Which pressure brings the mean nearest-neighbour distance of ZrSnPb2O6 (Amm2) to 2.0963 Å? We accept anything within 0.0010 Å. To find out, we run PBEsol in GPAW 26.7.0. The catch is that runs exist for 0, 3, 6 and 9 GPa and for nothing in between.

At 9 GPa, the first run gives 2.0753 Å. The value came out too low. What we know is that pressure usually brings the atoms closer together. So 3 GPa is the sensible next step. It gives 2.0889 Å. From a straight line through the last two runs, the target sits at roughly -0.3 GPa. Running at 0 GPa, the closest option, gives 2.0960 Å. This meets the target 2.0963 Å within the tolerance. No more runs are needed.